# Finding the biaxial strain in the (0001) plane that gives Zr (hcp) a target volume per atom

Runs with PBEsol in VASP are used to find the biaxial strain in the (0001) plane at which the volume per atom of Zr (hcp) equals 21.675 Å³ within 0.040 Å³. Calculations are available only at the following settings: -3.6, -2.4, -1.2 and 0 %.

We start at 0 % and obtain 22.487 Å³. So far the result is too high. It is known that stretching a crystal usually gives it more volume. The search therefore continues with -2.4 % and obtains 21.914 Å³.

The last two runs, joined by a straight line, point to about -3.4 %. The run at -3.6 %, the nearest setting, gives 21.655 Å³. The search is complete, since the result now meets the target of 21.675 Å³ within the tolerance. It used three runs.